Solution: picking one of the crystals that contain platinum with a set density

The task is to find, among 15 crystals that contain platinum, one with a density of 10.014 g/cm³ within 0.300 g/cm³. Each candidate is calculated in turn with PBE in CP2K. The table gives the known mean atomic mass of the candidates:

```
candidate	mean atomic mass (u)
AuPtSn2 (P-3m1)	157
Fe2PdPt (I4/mmm)	103
VNiPt (Imm2)	102
InPt5As (P4/mmm)	166
NiPtRu2 (P4/mmm)	114
PdPt2Si (P2_1/m)	131
Hf4CdPt (C2/m)	170
PtIr (C2/m)	194
Cu2Pt (antifluorite)	107
CoPt3Ge4 (Pm)	117
CoPdPt2Si8 (R-3m)	65
YAgPt2O4 (I4/mmm)	81
Ti2CuPt (P4mm)	89
PtSi (wurtzite)	112
PdPtP (P-62m)	111
```

Since earlier results for crystals that contain platinum mostly pair a higher mean atomic mass with a higher density, this trend directs the search. First comes CoPt3Ge4. Its density is 12.123 g/cm³. Above the target: a lower mean atomic mass is needed, and VNiPt, at 102 u, gives 12.797 g/cm³. Contrary to expectation, the value for VNiPt lies further from the target. Clearly more than mean atomic mass matters, so the search goes on. To bring the value down, CoPdPt2Si8 is taken next, since its mean atomic mass is lower (65 u). The result is 7.004 g/cm³. By a linear estimate from the last two results, the target lies at a mean atomic mass near 84 u. Closest among the rest is YAgPt2O4, at 81 u, which gives 9.980 g/cm³. Match found. The search is complete after four runs.